We wanted to find the number of layers at which SnSeS (P3m1) had a minimum direct gap of 1.09 eV, give or take 0.04 eV. For that we ran rev-vdW-DF2 in VASP 6.6.1. Only the settings 1, 2, 3 and 5 layers are admissible for the calculations.

We started at 3 layers and got 0.93 eV. Since the result was too low and one run said nothing about the direction, the next run went at 5 layers. It came out at 0.59 eV. Since the last step made things worse, we switched to the other side with a run at 1 layer and got 1.30 eV. The target lay between the results at 1 layer and 3 layers, so the next run was at 2 layers, between the two. It gave 1.10 eV. This was close enough to 1.09 eV, so no further runs were needed.